Using UPET with PET-OMat-S, the density is calculated for candidates from 9 crystals that contain iron, one at a time, until one reaches 9.90 g/cm³ within 0.20 g/cm³.

The table below lists the known mean atomic mass of each candidate.

| candidate | mean atomic mass (u) |
|---|---|
| La4FeCuO8 (Cmmm) | 57.36 |
| Fe2Ni (Cmme) | 56.79 |
| MnFeCo2Ni2Pt2 (Pmmm) | 92.02 |
| FeB (I4_1/amd) | 33.33 |
| Fe2CoPd3 (Amm2) | 81.65 |
| Fe3NiPdPt (Amm2) | 87.95 |
| Fe2PdPt (Cmmm) | 103.30 |
| FeAuPd6 (P4/mmm) | 111.42 |
| Fe2NiIr (P4/mmm) | 90.65 |

In earlier work on crystals that contain iron, those with a higher mean atomic mass were mostly found to have a higher density. Candidates are picked with this in mind.

Starting with MnFeCo2Ni2Pt2 gives a density of 12.23 g/cm³.

This is too high, so a crystal with a lower mean atomic mass comes next: La4FeCuO8, whose mean atomic mass is 57.36 u. It gives 6.45 g/cm³.

Drawing a straight line through the two latest results gives a mean atomic mass of about 78.05 u. Fe2CoPd3, with 81.65 u, is the nearest of those remaining and gives 9.88 g/cm³.

The result is within tolerance of the target, which identifies this as the crystal sought.